At which biaxial strain in the (0001) plane does the volume per atom of Zn8Se3S5 (P3m1) come to 21.160 Å³, within 0.060 Å³? This is determined with PET-MAD-S 1.6 in UPET 0.3.1. Calculations are available for -2, -1, 0, +1 and +2 % only.

The first calculation, at +2 %, results in 21.333 Å³.

The result is too high, and stretching a crystal usually gives it more volume. The next setting is therefore +1 %, for which 21.038 Å³ is obtained.

No available setting gives a value within the tolerance. The target of 21.160 Å³ lies between the results for +1 % and +2 %, which are neighbours. Of these, +1 % is closer, at 21.038 Å³, and a linear estimate places the target at about +1.4 %.